TaCu3Se4 (P-43m): which share of Se replaced by S gave the maximum zone-centre vibration frequency we were after

What we set out to find was the share of Se replaced by S that brought the maximum zone-centre vibration frequency of TaCu3Se4 (P-43m) to 278 cm⁻¹ within 7 cm⁻¹, using PBEsol calculations in VASP. Only the settings 0, 25, 50, 75 and 100 % are admissible for the calculations.

Our first try was at 75 %, which came out at 412 cm⁻¹. That was too high, and from one run we could not tell which way to move, so we ran a second one at 50 %. It gave 406 cm⁻¹.

The direction was right but the step was too short. The next run, further on at 25 %, gave 402 cm⁻¹. The last change helped but fell short, so the next run went further, at 0 %, and gave 279 cm⁻¹. That was within the tolerance, so we stopped there.